The question addressed here was at which pressure the density of MgAlInO4 (R3m) would equal 4.90 g/cm³ to within 0.01 g/cm³. It was answered with SevenNet-l3i5 calculations in SevenNet 0.13.0. The grid of settings comprised 0, 1.5, 3, 4.5 and 6 GPa only.

The initial setting was 4.5 GPa, giving 4.87 g/cm³. The result was too low. It is known that pressure raises the density. The search therefore moved to 6 GPa, and this run gave 4.91 g/cm³. The value was within the tolerance, and the search was complete after two runs. Between the runs, interpolation gave about 5.63 GPa as the setting for exactly 4.90 g/cm³.